The task was to find which of 15 crystals that contain copper had a density of 6.0 g/cm³, within 0.3 g/cm³. The density was calculated with TM in VASP for one candidate at a time.

Before the search, the mean atomic mass of every candidate was already known. The values are listed here.

| candidate | structure | mean atomic mass (u) |
|---|---|---|
| Cu3Ag | Cmmm | 75 |
| SmCuO3 | cubic perovskite | 52 |
| Ga2CuPSe2 | I-4m2 | 65 |
| Zn2GaCuS4 | I-42m | 49 |
| Ga3CuAs2Se2 | P-4m2 | 73 |
| AlCu3 | P4/mmm | 54 |
| CoCu | CsCl type | 61 |
| CuScO2 | P6_3/mmc | 35 |
| In2Cu2SnSb | P-4m2 | 100 |
| VCuO2 | P6_3/mmc | 37 |
| AlCuPd2 | P4/mmm | 76 |
| TiCu | P4/nmm | 56 |
| CaCu2Ge2 | I4/mmm | 62 |
| NiCuAu2Sn2 | Immm | 126 |
| CuPd | CsCl type | 85 |

Among crystals that contain copper, earlier results indicated that the density was mostly higher where the mean atomic mass was higher. The search was guided by this. First, AlCu3 was calculated, giving a density of 7.6 g/cm³. Since the value was too high, the next candidate had a lower mean atomic mass. This was VCuO2, with a mean atomic mass of 37 u, and it gave 6.0 g/cm³. That result matched 6.0 g/cm³ within the tolerance, so the search stopped after two runs.